The question is which of 11 crystals of space group P3m1 has an effective hole mass of 3.00 mₑ, within 0.02 mₑ. I calculated the effective hole mass with r2SCAN in VASP 6.6.1, one candidate at a time.

These are the band gap values from earlier calculations, one per candidate:

```
candidate    band gap (eV)
Al3In5N8               0.9
YGa2BN4                2.1
GaB2As2P               0.9
Sc3In4BN8              0.7
Mg4TiSiO8              5.0
HgPbS2                 1.0
Mg2Zn4Se3S3            2.3
Al2GaB3As6             0.4
BeCd2SeS2              1.4
Zn3Cd3Te5S             0.9
MgGeSnS3               0.4
```

Looking at earlier results for crystals of space group P3m1, those with a larger band gap tend to have a larger effective hole mass. I used that to pick candidates.

The first candidate is YGa2BN4, and its effective hole mass comes out at 0.76 mₑ. Since the result is below the target, I picked a crystal with a larger band gap, Mg4TiSiO8 with 5.0 eV, and got 2.99 mₑ. It's within the tolerance, so this is the one. Total: two runs.